Aim of this experiment: find, among 13 crystals that contain indium, one with a Young's modulus of 171.7 GPa (tolerance 6.0 GPa). Method: SevenNet-0 in SevenNet, one candidate after the other. The table below lists the mean nearest-neighbour distance of each candidate, known from earlier calculations.

| candidate | structure | mean nearest-neighbour distance (Å) |
|---|---|---|
| AlGa2InS6 | R3 | 2.4171 |
| AlIn3Sb2P2 | Cm | 2.5807 |
| YAlIn2O6 | R3 | 2.0337 |
| In2NiAgPd | P3m1 | 2.6668 |
| AlInO3 | R-3c | 1.9668 |
| ScGa2InS6 | R3 | 2.4635 |
| Sc4InN5 | R3m | 2.1188 |
| Al3GaIn4N8 | Pm | 1.9909 |
| La6ZnInC2 | P4/mmm | 2.8175 |
| Sc5InO9 | Cm | 2.0924 |
| SrCaInPd2 | Cc | 2.9074 |
| In2SbP | P3m1 | 2.6540 |
| AlIn3Tl2Sb6 | C222 | 2.8214 |

Among crystals that contain indium, a larger mean nearest-neighbour distance mostly goes with a lower Young's modulus, as earlier results show. We use this to choose which candidate to calculate. We start with ScGa2InS6 and obtain a Young's modulus of 57.7 GPa. The value falls short of the target. A candidate with a smaller mean nearest-neighbour distance is Al3GaIn4N8 (1.9909 Å), and its result is 185.1 GPa. Linear estimate from the last two points: a mean nearest-neighbour distance of about 2.0406 Å. The closest remaining candidate is YAlIn2O6, at 2.0337 Å, and it yields 169.9 GPa. The search is complete: this is the crystal we were after, found after three runs.